### Finding a crystal with a set minimum direct gap among crystals that contain silicon

To find which of 11 crystals that contain silicon reaches a minimum direct gap of 1.33 eV within 0.20 eV, we ran HSE06 calculations in VASP, one candidate at a time. The crystal structures had been relaxed with PBEsol before these calculations. For each candidate, the mean atomic mass was known beforehand:

| candidate | structure | mean atomic mass (u) |
|---|---|---|
| Si14GeSn | P-42m | 37 |
| ZnCdCu4Si2Se8 | Pm | 70 |
| In2SiGeO7 | Cm | 40 |
| CdSiAs2 | I-42d | 73 |
| HfSi2C3 | P6_3mc | 45 |
| SiO2 | I-42d | 20 |
| Mg2SiSnAs4 | I-4 | 62 |
| Si2GeSnO8 | I-4m2 | 31 |
| SiGe | I2_12_12_1 | 50 |
| SiO2 | C222_1 | 20 |
| TiSiN2O | Cc | 24 |

Among crystals that contain silicon, a higher mean atomic mass had mostly gone with a smaller minimum direct gap in earlier results, and we chose candidates accordingly. The first candidate was SiO2 (I-42d), and its minimum direct gap came out as 7.61 eV. This was too high, so a crystal with a higher mean atomic mass came next: ZnCdCu4Si2Se8, whose mean atomic mass is 70 u. It gave 1.64 eV. A straight line through the last two results put the target at a mean atomic mass of about 73 u. The nearest remaining candidate was CdSiAs2 (73 u), which gave 1.49 eV. The result was within the tolerance, and the search ended with this crystal.